## Searching among crystals of space group P-6m2 that contain nitrogen for a target density

Calculations with vdW-DF-cx in SIESTA 5.4.2 are used to identify which of 10 crystals of space group P-6m2 that contain nitrogen has a density of 3.968 g/cm³, to within 0.200 g/cm³. They are done one candidate at a time. For all candidates, the mean atomic mass is known in advance:

\begin{tabular}{lr}
\hline
candidate & mean atomic mass (u) \\
\hline
ZnSiN2 & 30.4 \\
WMoBr2N2 & 77.9 \\
FeB3N4 & 18.0 \\
AlPN2 & 21.5 \\
GaBAsN & 42.4 \\
ZnGeN2 & 41.5 \\
GaBN2 & 27.1 \\
CaInH2N & 34.2 \\
TaMo5N6 & 62.1 \\
ZnSnN2 & 53.0 \\
\hline
\end{tabular}

Since earlier results for crystals of space group P-6m2 that contain nitrogen show that a higher mean atomic mass mostly comes with a higher density, the candidates are chosen with this in mind.

For ZnGeN2, taken first, the result is 5.308 g/cm³. Since the value lies above the target, ZnSiN2 follows, with its lower mean atomic mass of 30.4 u. It yields 4.366 g/cm³. According to a straight line through the last two points, the target lies at a mean atomic mass of about 25.7 u. The remaining candidate closest to this is GaBN2 (27.1 u), giving 3.757 g/cm³. After three runs, the search ends without a match. The results so far, together with the rule that guided the search, place the wanted crystal at a mean atomic mass between 27.1 u and 30.4 u, yet none of the remaining candidates falls within that interval. The closest result was obtained for GaBN2, at 3.757 g/cm³.